## Dependence of the volume per atom of Li2Mg4CoAu (R-3m) on strain along [0001] under uniaxial stress

The aim was to find the strain along [0001] under uniaxial stress that brings the volume per atom of Li2Mg4CoAu (R-3m) to 16.139 Å³, within 0.030 Å³. The calculations used PBEsol in the unnamed plane-wave code. The accessible settings are restricted to -2.4, -1.2, 0, +1.2 and +2.4 %.

At 0 %, the first calculation gave 16.346 Å³. So far the result is too high. It is known that stretching a crystal usually gives it more volume. The search therefore moves to −2.4 %. There the value is 16.089 Å³. The target falls between the values at −2.4 % and 0 %. A run at the intermediate setting −1.2 % gave 16.219 Å³. The search ends without a suitable setting. The neighbouring settings −2.4 % and −1.2 % bracket the target of 16.139 Å³. Both results lie outside the tolerance. The nearer result is 16.089 Å³, obtained at −2.4 %. Linear interpolation places the target at about −1.9 %.